**Density of AlGa3As2P2 (Cm) as a function of pressure**

Calculations with VASP 6.6.1 at the r2SCAN level are used to find the pressure at which AlGa3As2P2 (Cm) has a density of 4.423 g/cm³ ± 0.008 g/cm³. The permitted settings are 0, 1, 2 and 3 GPa. No other values can be requested.

Run 1: 0 GPa, result 4.323 g/cm³.

2 GPa is chosen next. The value so far is too low, and pressure raises the density. The run with 2 GPa gives 4.426 g/cm³.

The result matches 4.423 g/cm³ within the tolerance. The search ends after two runs.